Selecting one of the crystals that contain potassium by its minimum direct gap

The question was which of 10 crystals that contain potassium had a minimum direct gap of 0.397 eV, within 0.050 eV. The minimum direct gap was calculated with PBEsol in GPAW, one candidate at a time. The atomic positions and cells had been relaxed with PBE before the present calculations were made. The mean atomic mass of each candidate was already known and is listed in the following table.

```
candidate                 mean atomic mass (u)
KLaSn2O6 (Pmm2)                             51
KBiO2 (R-3m)                                70
KFeTe2 (C2/c)                               88
KYS2 (R-3m)                                 48
KScTi2O6 (Amm2)                             28
KNaTa2O6 (P4/mmm)                           52
KLaTi2O6 (P4/mmm)                           37
KNaH2Se2 (Pm)                               37
KNbO3 (cubic perovskite)                    36
K2TaNbO6 (Fm-3m)                            45
```

For crystals that contain potassium, earlier work had found that the minimum direct gap tended to be smaller when the mean atomic mass was higher. This served as a guide in choosing candidates. The first crystal calculated was KLaTi2O6. Its minimum direct gap came out at 2.010 eV. Since the result was too high, the search moved to KBiO2, a crystal with a higher mean atomic mass of 70 u. Its value was 1.627 eV. As the value was above the target, KFeTe2 was calculated next, having a higher mean atomic mass, 88 u. It gave 0.402 eV. This crystal matched the target, and the search was complete after three runs.